Problem: find a crystal among 11 crystals of three elements with a minimum direct gap of 2.8 eV, within 0.1 eV. Method: calculate the minimum direct gap with PBE0 in VASP 6.6.1, candidate by candidate. These calculations use structures that had already been relaxed with PBE. Below, each candidate is listed with its mean atomic mass, which is known beforehand.

| candidate | structure | mean atomic mass (u) |
|---|---|---|
| Al2CdTe4 | I-4 | 96.7 |
| ZrTi2O6 | C222 | 31.4 |
| AlIn2N3 | P-3m1 | 49.8 |
| Na4IN | P-6m2 | 38.8 |
| Ta3VO10 | Pm | 53.8 |
| TiSnO4 | I-4m2 | 38.4 |
| TiGeO4 | Cmmm | 30.7 |
| NbFeSb | half-Heusler | 90.2 |
| KIO4 | F-43m | 38.3 |
| HfSi3O8 | C2/m | 32.6 |
| Mg2SeS | P3m1 | 39.9 |

In crystals of three elements, as earlier results show, the minimum direct gap is mostly smaller where the mean atomic mass is higher. This points to which candidate to take.

The search starts with Ta3VO10, which gives 3.7 eV. The result is above the target. We therefore turn to a crystal with a higher mean atomic mass, namely NbFeSb (90.2 u), and obtain 2.8 eV. This is the crystal we were looking for, so the search ends here.